A search was made for the share of As replaced by Sb that brought the density of Al2GaAs2P (Cm) to 4.249 g/cm³, within 0.030 g/cm³, using calculations with MACE-MPA-0+D3(BJ) in MACE 0.3.16. Runs were possible only at the following settings: 0, 25, 50, 75 and 100 %.

The search began at 100 %, where the result was 4.352 g/cm³.

Because the opening run sat at an extreme of the range and its result exceeded the target, the search continued from the one side left open. Setting 75 % was tried next and yielded 4.256 g/cm³. This met the target of 4.249 g/cm³ within the tolerance, and no further runs were made.